Calculations with PET-OMat-S in UPET 0.3.1 are used to find the biaxial strain in the (001) plane that brings the in-plane stress of Mn3SnC (Pm-3m) to −5.59 GPa, within 0.80 GPa. Calculations are available only at the following settings: -2, -1, +1 and +2 %.

The run at −1 % comes first and gives −3.39 GPa.

The value so far is too high. Since more stretching needs more tensile stress, the next run uses −2 %, which gives −7.55 GPa. The target of −5.59 GPa falls between the results for −2 % and −1 %, which are neighbours among the available settings. Neither result is within the tolerance, so the search ends without a match. The nearest value, −7.55 GPa, comes from −2 %, and linear interpolation places the target at about −1.5 %.